This section determines the strain along [001] under uniaxial stress at which the volume per atom of LaLuO3 (Pnma) reaches 14.53 Å³, within 0.01 Å³. The question is answered by calculations with PBEsol in CP2K. Only the settings 0, +1, +2 and +3 % are accessible to calculation.

A first calculation is carried out at +3 % and returns 14.64 Å³. It is known that stretching a crystal usually gives it more volume. As the value at this stage is too high, the search proceeds to +1 %, which gives 14.53 Å³. The result is therefore close enough to the target of 14.53 Å³, and the search ends after two runs.